This section follows a search through 10 crystals that contain carbon for an elastic constant C11 of 371.5 GPa, with a tolerance of 10.0 GPa, where each candidate was calculated in turn with SevenNet-0 in SevenNet 0.13.0. Previous calculations supply the formation energy for all candidates, listed in the table that follows.

| candidate | formation energy (eV/atom) |
|---|---|
| Ti2Cr2SiC3 (P3m1) | -0.475 |
| Ta4CN (P31m) | -0.752 |
| TaVC2 (P4/mmm) | -0.495 |
| ErTaC2 (R-3m) | -0.634 |
| Nb2Cr2CN (P4mm) | -0.581 |
| Ta2NbVC2 (P3m1) | -0.535 |
| TiWC (P3m1) | -0.558 |
| ZrCrCN (R3m) | -0.684 |
| Hf2Ta5C7 (I4/mmm) | -0.763 |
| Mn6GaPbC2 (P4/mmm) | 0.000 |

Among crystals that contain carbon, a higher formation energy has mostly gone along with a lower elastic constant C11 in earlier results, which served as a guide in this search.

Starting with ErTaC2, the calculation yields 310.6 GPa.

Being too low, the result leads to Hf2Ta5C7, a candidate with a lower formation energy of -0.763 eV/atom. Its calculation gives 478.6 GPa.

The two most recent results, joined by a straight line, point to a formation energy near -0.681 eV/atom, and ZrCrCN, with -0.684 eV/atom the closest of those left, gives 260.8 GPa.

From a straight line through the last two results, the target should lie at a formation energy of about -0.724 eV/atom. Among the remaining crystals, Ta4CN, at -0.752 eV/atom, is closest and gives 376.3 GPa.

The value is close enough to 371.5 GPa to identify this crystal as the one sought, after four runs.